## Biaxial strain in the (0001) plane and the minimum direct gap of Rb2SnF6 (P-3m1)

The question addressed here is at which biaxial strain in the (0001) plane the minimum direct gap of Rb2SnF6 (P-3m1) comes to 7.52 eV within 0.01 eV. Calculations with HSE06@PBE in GPAW provide the answer. The geometries used here come from an earlier relaxation with PBE. Calculations are available only at the settings 0, +1, +2 and +3 %.

The search begins at 0 %, where the result is 7.61 eV.

The value from the first run, made at the end of the available range, is too high. The search accordingly moves to the settings that remain on one side, beginning with +2 %, which gives 7.52 eV.

This value lies within the tolerance of the target, so the search stops here.